Problem: at which biaxial strain in the (001) plane does the band gap of FeS2 (Pnnm) reach 0.857 eV, within 0.010 eV? Calculations with WC in Elk 10.4.9 answer this. The structures used here are those relaxed with LDA. Runs can be carried out at -1, 0, +1 and +2 % and at no other setting.

The first run, at 0 %, gives 0.957 eV. This is too high. One run does not show which way to go, so a second run is made at +1 %. It gives 0.862 eV. This meets the target 0.857 eV within the tolerance. The search ends, having taken two runs.